# Strain along [0001] under uniaxial stress required for a given mean nearest-neighbour distance of Ti3Mn3Sn2 (P-6m2)

At which strain along [0001] under uniaxial stress does the mean nearest-neighbour distance of Ti3Mn3Sn2 (P-6m2) come to 2.736 Å, within 0.001 Å? Calculations with SevenNet-l3i5, performed in SevenNet 0.13.0, are used to answer this. Only the following settings can be evaluated: -0.5, 0, +0.5 and +1 %.

The starting point is 0 %. The result there is 2.725 Å.

The value so far is too low. Since stretching a crystal usually moves its atoms apart, the next run uses +1 %, which gives 2.737 Å.

The result is close enough to the target, and the search stops after two runs.